At which biaxial strain in the (001) plane does the strain normal to the plane of Si2GeC (P-4m2) come to -0.81 %, within 0.20 %? Calculations with PBE, run in VASP 6.6.1, are used to settle this. The available settings are -2, -1, +1 and +2 %, and runs at any other setting are not possible.

Starting at +2 %, the workflow obtains -1.66 %. It is known that a crystal that is stretched in a plane usually gets thinner across it. With the value so far too low, the workflow continues on the side this indicates and calculates +1 %, which yields -0.86 %. This meets the target within the allowed tolerance, and the search ends with two runs in total.